I sought, among 9 crystals that contain zinc, a crystal with a band gap of 1.60 eV within 0.07 eV. The band gap was computed with LAK in VASP 6.6.1, one candidate at a time. The crystal structures used here had previously been relaxed with PBEsol. I list here the mean atomic mass of the candidates, a quantity already available for all of them.

| candidate | mean atomic mass (u) |
|---|---|
| Zn2CdSe2S (I-4m2) | 72.20 |
| Zn2TeSe (P-4m2) | 84.33 |
| Ba2Zn3As2O2 (I4/mmm) | 72.52 |
| Zn2SeS (R3m) | 60.45 |
| Zn2CdHgTe4 (P3m1) | 119.27 |
| MgZnHg2Se4 (C2) | 100.84 |
| ZnBeSe2 (P3m1) | 58.08 |
| Mg2ZnCdS4 (R-3m) | 44.33 |
| ZnPbSe2 (P3m1) | 107.63 |

In earlier results for crystals that contain zinc, the mean atomic mass and the band gap have mostly moved in opposite directions, a higher mean atomic mass going with a smaller band gap. I follow this trend in picking the next candidate.

A first calculation, for ZnPbSe2, gives 0.92 eV. The result is below the target. Moving to a lower mean atomic mass, I took Zn2TeSe, at 84.33 u, which gives 1.88 eV. Since the value exceeds the target, the next candidate should have a higher mean atomic mass. I chose MgZnHg2Se4 (100.84 u) and obtained 1.03 eV. In all, I made three runs in this search. On the evidence of those runs and of the rule by which candidates were chosen, the crystal I was seeking should have a mean atomic mass between 84.33 u and 100.84 u, but no candidate left untried lies in that interval. The closest value among my results was 1.88 eV, obtained for Zn2TeSe.